Finding the thickness of a film with (10-10) faces that gives ZnTe (wurtzite) a target band gap

We ask at which thickness of a film with (10-10) faces the band gap of ZnTe (wurtzite) reaches 1.75 eV, within 0.03 eV. We answer this with PBEsol calculations in GPAW 26.7.0. Calculations are available only at 3.7, 7.4, 11.1 and 14.8 Å.

Our first run uses 14.8 Å and returns 1.56 eV.

The first run used a setting at one end of the range and gave a value that is too low. Only settings on one side remain. The next run therefore uses 7.4 Å, which gives 1.76 eV. With this result inside the tolerance, the search stops.